Finding a target minimum direct gap among crystals of two elements

The aim is to find, among 8 crystals of two elements, one with a minimum direct gap of 2.450 eV (tolerance 0.200 eV). Each candidate is calculated in turn with vdW-DF-cx in Quantum ESPRESSO. The input structures are r2SCAN-relaxed.

The mean atomic mass of each candidate is already known:

| candidate | structure | mean atomic mass (u) |
|---|---|---|
| CO2 | rutile | 14.67 |
| CO2 | P3_121 | 14.67 |
| CaF2 | Pmc2_1 | 26.02 |
| WO3 | P6/mmm | 57.96 |
| CO2 | P6_222 | 14.67 |
| BSb | zinc blende | 66.28 |
| PbTe | rock salt | 167.40 |
| CdTe | wurtzite | 120.00 |

Among crystals of two elements, a higher mean atomic mass has mostly gone with a smaller minimum direct gap in earlier results, so the search uses that.

First candidate: PbTe, with a minimum direct gap of 0.763 eV.

That is below target. Next is CdTe, with a lower mean atomic mass of 120.00 u. Result: 0.615 eV.

CdTe goes the wrong way relative to the trend. Mean atomic mass alone does not decide the outcome. Since the value is too low, a lower mean atomic mass is needed. BSb, with 66.28 u, gives 2.554 eV.

That is close enough to 2.450 eV to be within the tolerance, so this crystal is the one sought.